## Selecting from crystals of space group Cmmm by Sommerfeld coefficient

Goal: a Sommerfeld coefficient of 3.38 mJ/(K²·mol of atoms) (tolerance 0.20 mJ/(K²·mol of atoms)) among 9 crystals of space group Cmmm. Method: PBEsol+DMFT in w2dynamics, one candidate per run. The crystal structures were relaxed beforehand with PBEsol. DMFT describes the paramagnet at 600 K.

Earlier calculations provide the quasiparticle mass enhancement for all candidates. I list them here.

| candidate | mass enhancement |
|---|---|
| TiVO4 | 3.107 |
| Li2CdCo6Si3 | 1.455 |
| V2ZnAl5 | 1.379 |
| MnCr5 | 1.315 |
| NbSi3O8 | 1.214 |
| CrNi5 | 2.190 |
| MnIr5 | 1.976 |
| Al3Fe4Ni | 1.802 |
| BaCu3O4 | 3.014 |

Among crystals of space group Cmmm, earlier results indicate that a larger quasiparticle mass enhancement usually comes with a larger Sommerfeld coefficient. This tells me which candidate to try.

Starting candidate: CrNi5, result 7.42 mJ/(K²·mol of atoms).

The result is above the target. Next came NbSi3O8, with a smaller quasiparticle mass enhancement of 1.214, which gave 0.31 mJ/(K²·mol of atoms).

From a straight line through the last two results, the target lies at a quasiparticle mass enhancement of about 1.635. The run for Al3Fe4Ni, the nearest remaining candidate at 1.802, gave 4.97 mJ/(K²·mol of atoms).

The two latest results, joined by a straight line, point to a quasiparticle mass enhancement of roughly 1.601. I chose Li2CdCo6Si3, whose quasiparticle mass enhancement of 1.455 is closest, and got 1.30 mJ/(K²·mol of atoms).

I stopped after four runs without finding the crystal. Given the search rule and my results, its quasiparticle mass enhancement should lie between 1.455 and 1.802, and every untried candidate falls outside that range. The best I reached was 4.97 mJ/(K²·mol of atoms) for Al3Fe4Ni.